The aim is to find, by calculation with PBE in SIESTA 5.4.2, the strain along [010] under uniaxial stress for which the density of CrWN2 (Pmm2) equals 11.56 g/cm³ within 0.01 g/cm³. Calculations are available at -2, -1, 0, +1 and +2 % and at no other settings.

Starting at 0 % gives a value of 11.70 g/cm³. The value so far is too high. Since stretching a crystal usually lowers its density, the next setting is +2 %, which gives 11.56 g/cm³. This lies within the tolerance of the target, and the search ends after two runs.